Calculations with PET-MAD-S 1.6 in UPET 0.3.1 are used to find the pressure that gives Si9Pb (R3m) a density of 3.576 g/cm³, with a tolerance of 0.010 g/cm³. Runs are available at 0, 2, 4 and 6 GPa and at no intermediate or further settings.

The first calculation is done at 0 GPa and gives 3.490 g/cm³. So far the result is too low. From physics, pressure raises the density. Accordingly, 4 GPa was run next, and it gave 3.663 g/cm³. A linear estimate from the last two results gives about 2.0 GPa. The closest setting that can be used is 2 GPa, and it gives 3.580 g/cm³. This meets the target within the tolerance. The search stops here, with three runs made in total.